The goal is to find the thickness of a film with (001) faces at which the mean nearest-neighbour distance of Au (fcc) comes to 2.926 Å, give or take 0.001 Å. The tool for this is MACE-MPA-0, run in MACE 0.3.16. The calculations could be run only at 6.2, 8.3, 10.3 and 12.4 Å.

The search begins at 10.3 Å, which gives 2.934 Å. The result lies above the target. A second run, at 8.3 Å, is needed to find the direction. It yields 2.933 Å. The step helped, but it fell short. We go further, to 6.2 Å. There the value is 2.926 Å. This meets the target closely enough, and the search ends.

The table below lists every run described above, in the order in which it was made.

```
thickness (Å),mean nearest-neighbour distance (Å)
10.3,2.934
8.3,2.933
6.2,2.926
```